**A target band gap: choosing among crystals that contain gallium**

Which of 13 crystals that contain gallium has a band gap of 2.8 eV, within 0.1 eV? We calculate the band gap for one candidate at a time, with r2SCAN in the unnamed code. We start from the volume per atom values of the candidates, which come from earlier calculations:

```
candidate   structure  volume per atom (Å³)
Ga4AsP3         P-4m2                  20.8
GaN              Fmm2                  14.0
Ga3AlN4         P-43m                  11.1
GaSb3      Cu3Au type                  25.9
Ga2O3        corundum                   9.6
GaP             I-4m2                  20.2
GaB2As3         I-4m2                  16.4
Ga2Si3          P-3m1                  18.2
GaCd        rock salt                  22.7
AlGa7N8          P3m1                  11.3
Ga2O3            C2/m                  10.5
Al2GaP3          P3m1                  20.5
GaAl3N4            Pm                  10.7
```

In earlier results for crystals that contain gallium, the band gap mostly falls as the volume per atom rises, so a larger volume per atom points to a smaller band gap. This guides our choice. Starting with GaB2As3, we get a band gap of 0.8 eV. Too low. We pick a crystal with a smaller volume per atom, Ga2O3 (corundum) (9.6 Å³), and get 3.5 eV. From the last two results, a linear estimate gives a volume per atom of about 11.4 Å³. We take AlGa7N8, the nearest remaining crystal at 11.3 Å³, and get 2.6 eV. A linear estimate from the last two results points to a volume per atom near 10.9 Å³. The closest remaining candidate is Ga3AlN4, at 11.1 Å³, which gives 2.8 eV. This is the crystal we were looking for.